Which pressure gives Cs2Pb2Br3Cl3 (P-4m2) the wanted band gap

To find the pressure at which the band gap of Cs2Pb2Br3Cl3 (P-4m2) is 2.360 eV, within 0.020 eV, I ran a series of calculations with HSE06 in VASP 6.6.1. The geometries come from an earlier relaxation with PBEsol, not from these calculations. Bear in mind that the calculations can be set up at 0, 1, 2 and 4 GPa and at no other settings.

My starting point was 2 GPa, and the result there was 1.978 eV. This was below the target, but with only one run I could not tell which direction to take, so I tried 1 GPa next and got 2.166 eV. A straight line through the last two runs reaches the target at about 0.0 GPa, and the nearest setting available is 0 GPa, which gave 2.367 eV. This run, at 0 GPa, gave 2.367 eV, which is close enough to 2.360 eV, and so three runs were enough.